### Tuning the strain normal to the plane of TiTaWMo (Cmm2) by biaxial strain in the (010) plane

The aim was to find the biaxial strain in the (010) plane at which the strain normal to the plane of TiTaWMo (Cmm2) reached -1.012 %, within 0.200 %. This was done with PBE calculations in CP2K. Runs were possible at -1.6, -0.8, +0.8 and +1.6 % and at no intermediate or further settings.

A first run was made at -0.8 % and gave 1.024 %.

The result up to this point had been too high. As a crystal that is stretched in a plane usually gets thinner across it, +1.6 % lay on the side that should correct this, and it gave -1.770 %.

A straight line through the last two runs reached the target at about +0.95 %. The nearest available setting was +0.8 %, which gave -0.935 %.

The result lay within the tolerance of the target, so the search for -1.012 % was complete after three runs.